## Worked example: searching crystals that contain antimony for a target maximum atomic spin moment

Let us find, among 11 crystals that contain antimony, one whose maximum atomic spin moment is 3.68 μB within 0.08 μB. We calculate the candidates one by one with PBE in Quantum ESPRESSO 7.5. We start from the density of states near the Fermi level of the candidates, which earlier calculations provide:

```
candidate      structure  DOS within 0.2 eV of the Fermi level (states/eV per atom)
Sr2MnReSb4         I-4m2                                                        0.5
Mn2AlSb             P2_1                                                        0.5
Mn2NiCuSb2           R3m                                                        0.3
MnNiSb2            P-3m1                                                        0.7
TiFeSb4             I422                                                        0.7
MnPtSb      half-Heusler                                                        0.3
MnPd2Sb          Heusler                                                        0.4
Ca2FeSbO6         P4/mmm                                                        0.3
GaFe2Sb             P2_1                                                        1.0
Co6PbSb           P4/mmm                                                        1.7
BaLaMn2Sb4          I4mm                                                        0.6
```

This trend holds for crystals that contain antimony in earlier results: a higher density of states near the Fermi level mostly comes with a smaller maximum atomic spin moment. It helps us decide which candidate to try.

We start with MnNiSb2, which gives 3.08 μB.

This is too low, so a crystal with a lower density of states near the Fermi level is chosen next: MnPd2Sb, with a density of states near the Fermi level of 0.4 states/eV per atom. It gives 4.05 μB.

That's above the target. Next is BaLaMn2Sb4, whose density of states near the Fermi level is higher at 0.6 states/eV per atom, and it gives 3.67 μB.

This crystal meets the target, and we have found it after three runs.